## Worked exercise: finding the biaxial strain in the (001) plane that gives ZnGeN2 (Pna2_1) a chosen effective hole mass

Exercise: find the biaxial strain in the (001) plane for which the effective hole mass of ZnGeN2 (Pna2_1) equals 0.36 mₑ to within 0.01 mₑ. We use PBEsol, as implemented in GPAW 26.7.0. The allowed settings are 0, +1.5, +3 and +4.5 %, and no others.

Step 1: run at 0 %. The value is 0.47 mₑ. The first setting lies at the end of the range. Its value is too high. So the search continues on the one side that is left, with +3 %. This gives 0.38 mₑ.

We keep going in the same direction, to +4.5 %. The value there is 0.36 mₑ. That is close enough to 0.36 mₑ. No further run is needed.